Screening of crystals of space group I-42d for a target maximum zone-centre phonon frequency without LO shift

It is to be found which of 12 crystals of space group I-42d reaches a maximum zone-centre phonon frequency without LO shift of 296.29 cm⁻¹ to within 4.00 cm⁻¹. For this, r2SCAN calculations in the unnamed plane-wave code are run on one candidate at a time.

The mean atomic mass of each candidate is already known and is listed below.

```
candidate  mean atomic mass (u)
ZnSnSb2                  106.90
AlAgTe2                   97.51
ZnGeAs2                   71.96
CdSiBi2                  139.61
MgHgTe2                  120.02
CuInS2                    60.62
Zn2SeS                    60.45
AlCuTe2                   86.43
GeSnP2                    63.32
AlAuTe2                  119.79
LiYS2                     39.99
AgBSe2                    69.16
```

For crystals of space group I-42d, it is known from earlier results that a higher mean atomic mass mostly goes with a lower maximum zone-centre phonon frequency without LO shift. Candidates are chosen with this in mind. A first calculation was made for CuInS2, giving 319.91 cm⁻¹. That is too high, so the next candidate should have a higher mean atomic mass: AgBSe2, with a mean atomic mass of 69.16 u. It gives 578.17 cm⁻¹. Contrary to the rule of thumb, AgBSe2 gave a value further from the target, which shows that the mean atomic mass does not decide the matter alone. The search was then continued. Since the result was too high, CdSiBi2 was chosen next for its higher mean atomic mass of 139.61 u. A value of 297.68 cm⁻¹ was obtained. This crystal is therefore taken to be the one sought, and the search is concluded after three runs.